This search targets a density of 6.019 g/cm³ (within 0.030 g/cm³) for ScIn3O6 (R3) by varying the share of In replaced by Ga. All runs use SevenNet-0 in SevenNet. For this question I was limited to 0, 33.3, 66.7 and 100 %.

A first calculation at 66.7 % results in 5.822 g/cm³. This is too low, and a single run does not show which direction to take, so I run a second calculation at 100 %. It gives 5.522 g/cm³.

The last two runs, joined by a straight line, put the target at roughly 45 %. At 33.3 %, the nearest available setting, I find 6.025 g/cm³. This is close enough to 6.019 g/cm³ to meet the tolerance, and I stopped there.

All calculations described above appear in the following table, in the order they were made.

```
share replaced (%)  density (g/cm³)
66.7                          5.822
100                           5.522
33.3                          6.025
```